The electron affinity of 13 films with (11-20) faces is not yet known. One with 3.210 eV, within 0.060 eV, is wanted. They are calculated one at a time with PBEsol in VASP. The structures were not relaxed with the method used here. They were relaxed with LDA first.

The table below gives the band gap of each candidate, taken from earlier calculations.

| candidate | crystal structure | film | band gap (eV) |
|---|---|---|---|
| AlGaInAs3(11-20) | P3m1 | 8.1 Å | 1.02 |
| ScInCdO4(11-20) | R3m | 8.5 Å | 1.64 |
| Hg2TeSe(11-20) | P3m1 | 4.4 Å | 1.54 |
| Al2SbAs(11-20) | R3m | 14.6 Å | 0.41 |
| Si3Ge(11-20) | P3m1 | 7.7 Å, H-capped | 1.57 |
| MgCdS2(11-20) | P3m1 | 8.1 Å | 2.58 |
| Al2GaP3(11-20) | P3m1 | 9.6 Å | 0.87 |
| AlB3As2P2(11-20) | R3m | 8.5 Å | 0.32 |
| Zn2AsBr(11-20) | R3m | 10.1 Å | 0.79 |
| InGaZnO4(11-20) | R3m | 8.2 Å | 1.47 |
| AlInSbAs(11-20) | P3m1 | 8.5 Å | 1.00 |
| GaInN2(11-20) | P3m1 | 8.3 Å | 0.80 |
| Ba2PCl(11-20) | R-3m | 9.1 Å | 1.08 |

Earlier results on films with (11-20) faces give a trend. Where the band gap is larger, the electron affinity is mostly smaller. The choice of candidate follows it. The first calculation, for AlInSbAs(11-20), gives 3.964 eV. Since this exceeds the target, the search moves to a larger band gap. Si3Ge(11-20) has 1.57 eV and gives 3.236 eV. This crystal meets the target of 3.210 eV. The search stops here.